We want the minimum direct gap of Ga6Te3Se2S (single layer) to come to 1.46 eV, give or take 0.02 eV, and we look for the biaxial strain in its plane that does this. Each run is a PBE calculation in GPAW. Only 0, +1, +2 and +3 % can be chosen as settings for a run.

At 0 %, the starting point, the result is 1.51 eV.

The first run used a setting at one end of the range, and its value came out too high. That leaves only settings on one side, so the next run uses +1 %, which gives 1.46 eV.

This matches the target of 1.46 eV within the tolerance, so the search stops after two runs.